We search 13 crystals of space group Pmmm that contain palladium for a crystal whose shear modulus is 68 GPa to within 2 GPa. Each candidate is calculated separately with MACE-MPA-0, using MACE. From earlier calculations we already know the formation energy of every candidate, as the following table shows.

| candidate | formation energy (eV/atom) |
|---|---|
| CoNiPdPt | -0.0148 |
| Co2PdRuSi8 | -0.3770 |
| Ni2PdPt | -0.0404 |
| Co2Ni4PdPt | -0.0001 |
| MnFePd5Pt | -0.2021 |
| AlFePdRh | -0.5067 |
| Fe2Ni2PdPt3 | -0.1778 |
| Co3Pd | 0.0576 |
| FePd2Pt3 | -0.1175 |
| Mn2Ni4PdPt | -0.1807 |
| Ni5Cu4Pd3Sn4 | -0.1760 |
| Ni3Pd | 0.0384 |
| Ta2AuPd | -0.1699 |

For crystals of space group Pmmm that contain palladium, earlier results suggest that the shear modulus is mostly higher where the formation energy is higher. We use this as a guide.

We start with Ni2PdPt, which gives 81 GPa.

The result is too high. Going to a lower formation energy leads us to Ta2AuPd (formation energy -0.1699 eV/atom), with a result of 68 GPa.

This matches the target of 68 GPa within the tolerance, so this crystal is the one we were looking for, found after two runs.